Crystals that contain gallium: locating a crystal with a prescribed maximum zone-centre phonon frequency without LO shift

We searched 11 crystals that contain gallium for a crystal whose maximum zone-centre phonon frequency without LO shift equals 338.8 cm⁻¹ to within 6.0 cm⁻¹, calculating one candidate at a time with vdW-DF-cx in SIESTA.

The volume per atom of each candidate, known from earlier calculations, is listed below.

```
candidate           volume per atom (Å³)
GaSnTe2 (P4/mmm)                   29.37
LiGaTe2 (I4/mcm)                   26.10
GaInS2 (R3m)                       24.06
Ga3InTe2Se2 (P3m1)                 28.90
GaN (zinc blende)                  11.66
GaGe (zinc blende)                 23.99
GaRu (CsCl type)                   13.68
GaInS2 (P-6m2)                     23.93
GaInSbAs (R3m)                     29.33
GaTlSb2 (P-4m2)                    33.61
GaInS2 (P6_3mc)                    23.90
```

Candidates were selected using the trend found earlier for crystals that contain gallium: a larger volume per atom mostly came with a lower maximum zone-centre phonon frequency without LO shift. The first candidate was GaInSbAs, for which the maximum zone-centre phonon frequency without LO shift came out as 239.1 cm⁻¹. The value was below the target. A crystal with a smaller volume per atom, GaInS2 (P-6m2) at 23.93 Å³, was calculated next and yielded 340.8 cm⁻¹. This crystal was therefore the one sought, and the search ended.